# Selecting crystals that contain vanadium by maximum zone-centre phonon frequency without LO shift

The search looks among 11 crystals that contain vanadium for one with a maximum zone-centre phonon frequency without LO shift of 264.09 cm⁻¹ ± 20.00 cm⁻¹. Candidates are calculated one by one with PET-OMAD-S in UPET 0.3.1. Already available is the mean atomic mass of every candidate, as shown below.

```
candidate  structure  mean atomic mass (u)
V6BC3           Amm2                 35.25
TaVC2          P-6m2                 63.98
Ti2VMoSi4       Pmmm                 44.37
HfV4Si3       I4/mcm                 58.31
TaVSe5          I4mm                 89.54
TaVSe5           P-1                 89.54
VRu        CsCl type                 76.01
Ta2VC3          Immm                 74.81
Ti3V3GaGe         R3                 54.85
Ca2VInO6      P4/mmm                 34.19
VMo             Cmmm                 73.45
```

For crystals that contain vanadium, earlier results indicate that the maximum zone-centre phonon frequency without LO shift is mostly lower where the mean atomic mass is higher. The choice of candidates follows this trend.

1. The first candidate is VRu, with a maximum zone-centre phonon frequency without LO shift of 162.25 cm⁻¹.
2. That is too low, so a crystal with a lower mean atomic mass comes next: TaVC2, with a mean atomic mass of 63.98 u. It gives 730.15 cm⁻¹.
3. A linear estimate from the last two results points to a mean atomic mass near 73.85 u. The closest remaining candidate is VMo, at 73.45 u, with 274.40 cm⁻¹.

This crystal meets the target of 264.09 cm⁻¹, and the search stops here.